# Tuning the minimum direct gap of MgNiO3 (R-3) by thickness of a film with (0001) faces

This search looks for the thickness of a film with (0001) faces that gives MgNiO3 (R-3) a minimum direct gap of 0.700 eV, within 0.010 eV. All runs use PBEsol in the unnamed code. Calculations can be done for 4.5, 9, 13.5 and 18 Å and for no other settings.

Run 1, at 9 Å: 1.268 eV. The value lies above the target. A second run at 18 Å should show the direction. It gives 0.704 eV. The value is within the tolerance. The target was 0.700 eV. Runs made: two runs.